The question is which of 9 crystals that contain tantalum has a formation energy of -0.579 eV/atom, within 0.050 eV/atom. The formation energy is calculated for one candidate at a time with vdW-DF-cx in SIESTA. The mean nearest-neighbour distance values below come from earlier calculations, one for each candidate.

```
candidate   structure  mean nearest-neighbour distance (Å)
Ta2Se4S            Cm                                2.505
SrCaTa2O6      P4/mmm                                2.173
TaRhWMo         F-43m                                2.732
LiTaCu2Te4      P-42m                                2.631
LiTaCu2Se4      P-42m                                2.474
TaP             P-62m                                2.426
HfTa3N4          C2/m                                2.228
LiTaCu2S4       P-42m                                2.346
TaMoTeSe3        P3m1                                2.612
```

In crystals that contain tantalum, the mean nearest-neighbour distance and formation energy have tended to move together in earlier results: a larger mean nearest-neighbour distance mostly means a higher formation energy. That guides the search. The first candidate is SrCaTa2O6, with a formation energy of -3.098 eV/atom. The value is below the target. A crystal with a larger mean nearest-neighbour distance is needed, so I took TaRhWMo (mean nearest-neighbour distance of 2.732 Å), and it gives -0.038 eV/atom. The linear estimate from the last two results is a mean nearest-neighbour distance of roughly 2.633 Å. LiTaCu2Te4, with 2.631 Å, is the closest of those left, and its result is -0.241 eV/atom. Fitting a straight line to the last two results suggests a mean nearest-neighbour distance of about 2.463 Å. Among the remaining candidates, LiTaCu2Se4 (2.474 Å) is nearest, and it gives -0.576 eV/atom. That is within tolerance, so this crystal is the answer to the search.